Which biaxial strain in the (0001) plane gives GaFe3Bi (R-3m) a strain normal to the plane of −0.946 %, to within 0.090 %? We find out by calculating with PBE in VASP. We can only run calculations at -1.6, -0.8, +0.8 and +1.6 %, so those are the settings we have to work with.

We begin with −1.6 %, which gives 0.936 %.

Right now we are too high. Here the physics helps: a crystal that is stretched in a plane usually gets thinner across it. That points us to −0.8 %, which gives 0.458 %.

The linear estimate from the last two runs puts the target at about +1.55 %. So we go to +1.6 %, the nearest setting we have, which gives −0.921 %.

That is within the tolerance, so we stop here after three runs.